Pressure and the volume per atom of K2Te (antifluorite)

This section asks one question. What pressure gives K2Te (antifluorite) a volume per atom of 38.868 Å³, within 0.400 Å³? Runs with PBE+D4 in CP2K settle it. We can compute results at 0, 1.5, 3 and 4.5 GPa, and at no other setting.

At 0 GPa, the first run yields 45.847 Å³. The current result is too high. Because pressure lowers the volume per atom, the search turned to 1.5 GPa, which gave 41.801 Å³. A linear estimate from the last two runs points to about 2.6 GPa. We run the closest setting, 3 GPa, and get 39.061 Å³. This matches the target within the tolerance, so the search ends after three runs.